There are 10 crystals of three elements to choose from. We look for one with a formation energy of -0.561 eV/atom, within 0.080 eV/atom. The formation energy is calculated with revPBE+D3(BJ) in Quantum ESPRESSO, one candidate at a time.

For all candidates, the mean atomic mass is known in advance. It is listed below.

| candidate | structure | mean atomic mass (u) |
|---|---|---|
| CdPbI4 | P3m1 | 137.87 |
| Ga3InN4 | P3m1 | 47.50 |
| MgHgS2 | R3m | 72.25 |
| AlAuO2 | R-3m | 63.99 |
| Cd2SeS | P3m1 | 83.96 |
| Ca4SO3 | Pm-3m | 30.05 |
| Hg2SeS | P3m1 | 128.05 |
| K3Ca2Cl7 | I4/mmm | 37.13 |
| Mg2SeS | P3m1 | 39.91 |
| BeHgS2 | R3m | 68.43 |

Earlier data on crystals of three elements help here. In these, the formation energy is mostly higher where the mean atomic mass is higher. This tells us which candidate to try.

1. The first candidate is K3Ca2Cl7. Its formation energy comes out as -2.370 eV/atom.
2. Too low. We move to a higher mean atomic mass and choose Hg2SeS (128.05 u). The result is -0.142 eV/atom.
3. The last result is too high. We therefore try Cd2SeS, whose mean atomic mass of 83.96 u is lower. This gives -0.586 eV/atom.

The tolerance is met. We have found the crystal we were looking for.